At which strain along [010] under uniaxial stress does the volume per atom of TaNb3Co12 (Pmm2) reach 11.581 Å³, within 0.009 Å³? This section answers the question with PBEsol calculations in GPAW. The runs can only be made at the following settings: -3.6, -2.4, -1.2 and 0 %.

A first calculation at −1.2 % yields 11.521 Å³. We know that stretching a crystal usually gives it more volume. With the current value too low, this points to 0 % as the next setting, which gives 11.583 Å³. The run at 0 % gives 11.583 Å³, which is close enough to 11.581 Å³. In total, the search took two runs.